There are 10 crystals of four elements. We need one with a minimum direct gap of 1.381 eV within 0.100 eV. Each candidate is run separately with PBEsol in Quantum ESPRESSO.

Earlier calculations give the mean nearest-neighbour distance of each candidate:

| candidate | structure | mean nearest-neighbour distance (Å) |
|---|---|---|
| CsHSO4 | P2_1/c | 1.57 |
| AlBPN | Pmc2_1 | 1.77 |
| Y4Zr3HfO14 | R-3m | 2.12 |
| ScNbPb2O6 | P4/mmm | 2.14 |
| ZrHf2TiS8 | I-42m | 2.42 |
| AuW2SbO8 | P2 | 1.88 |
| Sc2AlGaS6 | Cm | 2.38 |
| Sc4InBN6 | Cm | 1.96 |
| Y3Al2InN6 | Cm | 2.06 |
| YAl2GaO6 | R3 | 1.93 |

In earlier results for crystals of four elements, mean nearest-neighbour distance and minimum direct gap mostly move in opposite directions. A larger mean nearest-neighbour distance points to a smaller minimum direct gap. The next candidate is picked on that basis.

First candidate: Y4Zr3HfO14. Its minimum direct gap is 2.841 eV. The result is above target. We move to a larger mean nearest-neighbour distance and pick Sc2AlGaS6 (2.38 Å). Result: 0.776 eV. Too low. Next is a crystal with a smaller mean nearest-neighbour distance: ScNbPb2O6, at 2.14 Å. It gives 1.397 eV. The target was 1.381 eV. This crystal meets it, so the search stops.